At what strain along [001] under uniaxial stress does the uniaxial stress of Al2SiO5 (P-1) reach 8.15 GPa, to within 0.80 GPa? Calculations with SevenNet-0+D3(BJ) in SevenNet 0.13.0 answer the question. The calculations can only be run at a fixed set of settings, however: -3, -1.5, +1.5 and +3 %.

A first calculation at −1.5 % comes out at −4.18 GPa. So far the value is too low. Since more stretching needs more tensile stress, the next setting to try is +1.5 %, which gives 3.97 GPa.

Drawing a straight line through the two most recent results puts the target near +3.0 %. We run at +3 %, the closest setting on offer, and get 7.81 GPa. The result is within the tolerance, so the search finishes after three runs.